To find a crystal with a minimum direct gap of 2.05 eV, within 0.30 eV, candidates from a set of 16 crystals of four elements are calculated one by one. The calculations use PBE+D3 in CP2K. The geometries were not relaxed with the method used for the values here, but with PBEsol.

The search uses the mean atomic mass of each candidate, already known and given in this table.

```
candidate            mean atomic mass (u)
MgZn4CdTe6 (C2)                        97
AlInCu2O4 (P-3m1)                      42
Ag5PS4Cl2 (Amm2)                       64
Bi4PIO4 (C2/m)                        106
GaIn3As2P2 (Cm)                        78
AlInCdO4 (R3m)                         45
CaLiAlF6 (P312)                        21
LaBiSe2O (P4/nmm)                     104
Mg3Zn5Se4S4 (Pm)                       53
BaSrLi2F6 (P4/mmm)                     35
Mg2Cd2SO3 (P4/mmm)                     44
Al4SbAs2P (Pmm2)                       51
MgZn4CdS6 (C2)                         49
CsNaPb2Br6 (P4/mmm)                   105
MgZnCdO3 (P3m1)                        42
BaGe3SnO9 (P-6c2)                      44
```

Among crystals of four elements, earlier results suggest that the minimum direct gap mostly falls as the mean atomic mass rises. The search uses this to choose the next candidate. The search starts with Al4SbAs2P, whose minimum direct gap turns out to be 0.95 eV. The last result is too low, so a crystal with a lower mean atomic mass is next: BaSrLi2F6, whose mean atomic mass is 35 u. It gives 6.79 eV. By a linear estimate from the last two results, the target corresponds to a mean atomic mass near 48 u. The closest remaining candidate is MgZn4CdS6 (49 u), which yields 2.10 eV. With this result the search is complete. It took three runs in total.